Using the unnamed code with PBE+D3(BJ), the band gap is calculated for one of 11 crystals with the zinc-blende structure after another, until one comes within 0.2 eV of 4.6 eV. Below is the mean atomic mass of each candidate, known beforehand.

| candidate | mean atomic mass (u) |
|---|---|
| NaCl | 29.22 |
| AlP | 28.98 |
| CdS | 72.23 |
| BN | 12.41 |
| AgI | 117.39 |
| CdTe | 120.00 |
| CdSe | 95.69 |
| ZnTe | 96.49 |
| LiF | 12.97 |
| AlN | 20.49 |
| SiC | 20.05 |

As a guide, earlier results show that crystals with the zinc-blende structure with a higher mean atomic mass mostly have a smaller band gap.

First up is CdS, with a result of 1.1 eV. The value falls short, so the search turns to BN, whose mean atomic mass is lower at 12.41 u. Its result is 4.5 eV. That matches 4.6 eV within the tolerance, so this crystal is the one sought, found after two runs.